The aim is to find the biaxial strain in the (010) plane at which ZnCdGeO4 (Imma) attains a density of 6.391 g/cm³ (tolerance 0.004 g/cm³). Calculations with PBEsol in GPAW 26.7.0 are used to answer this. The admissible settings are limited to 0, +0.5, +1 and +1.5 %.

The run at 0 % returns 6.451 g/cm³. At this stage the result is too high. It is known that stretching a crystal usually lowers its density. The search therefore moves to +1 %, where the value is 6.392 g/cm³. This lies within the tolerance, and the search ends here.